## Tuning the in-plane stress of Cr2FeSe4 (C2/m) by biaxial strain in the (010) plane

The aim is to find the biaxial strain in the (010) plane at which Cr2FeSe4 (C2/m) has an in-plane stress of 2.648 GPa to within 0.700 GPa. Each run is an LDA calculation in VASP 6.6.1. No settings other than -3, -1.5, +1.5 and +3 % can be run.

At -3 %, the first calculation yields -7.871 GPa.

Because more stretching needs more tensile stress, a value that is too low points to +1.5 % as the next setting. That run gives 3.061 GPa.

The tolerance is met, and the search concludes.

Interpolation between the runs puts the exact value of 2.648 GPa at about +1.33 %.